The 13 crystals of space group C2 considered here are calculated one at a time with HSE06 in VASP, until one gives a band gap of 1.69 eV within 0.20 eV. The crystal structures had previously been relaxed with PBE. The candidates and their known mean atomic masses are listed here.

| candidate | mean atomic mass (u) |
|---|---|
| NaCrP2S7 | 32.85 |
| Pb4Te2SeS | 149.38 |
| Al2Au2TeSe3 | 101.55 |
| Al2AsP | 39.96 |
| Al2Cu2TeSe3 | 68.20 |
| SiSn3S8 | 53.39 |
| TiSi3O8 | 21.68 |
| Na2BiSbO4 | 55.09 |
| ZrSi2O6 | 27.04 |
| LiScBi2O7 | 52.90 |
| GeSnO4 | 42.56 |
| Al2Ag2TeSe3 | 79.28 |
| In2Cu2Te3S | 96.45 |

Earlier results for crystals of space group C2 show that those with a higher mean atomic mass mostly have a smaller band gap. This guides the choice of candidate.

For Pb4Te2SeS, the first candidate, the band gap comes out at 1.06 eV. The result falls short of the target. The next candidate is therefore Al2Au2TeSe3, whose mean atomic mass is lower at 101.55 u, and it yields 1.72 eV. The result falls within the tolerance of the target, so this is the crystal being sought.